Locating a prescribed maximum zone-centre phonon frequency without LO shift among crystals that contain gallium

Target: a maximum zone-centre phonon frequency without LO shift of 1086.72 cm⁻¹ within 20.00 cm⁻¹. Candidates: 11 crystals that contain gallium. Calculations: PET-OMAD-S, UPET 0.3.1, one at a time. Candidates and their known mean atomic mass:

```
candidate	mean atomic mass (u)
Sc2GaAg (P4/mmm)	66.9
GaIn2S3 (P-3m1)	65.9
LiGaSe2 (R3m)	58.7
TiGa (P4/mmm)	58.8
NbGaTe2 (P-3m1)	104.5
AlGaBN3 (P3m1)	24.9
YSc3GaN5 (Cm)	36.4
GaAlN2 (P4/mmm)	31.2
Al2GaInN4 (P-42m)	36.8
YAlGa2N4 (P3m1)	38.9
GaIn3Sb3N (Pmm2)	99.2
```

Among crystals that contain gallium, a higher mean atomic mass has mostly gone with a lower maximum zone-centre phonon frequency without LO shift in earlier results. The choice of candidate follows this trend. The first candidate is LiGaSe2. Its maximum zone-centre phonon frequency without LO shift: 432.43 cm⁻¹. Since the last result is too low, the next candidate has a lower mean atomic mass: AlGaBN3, at 24.9 u, giving 1078.65 cm⁻¹. This crystal is the one sought, and the search ends.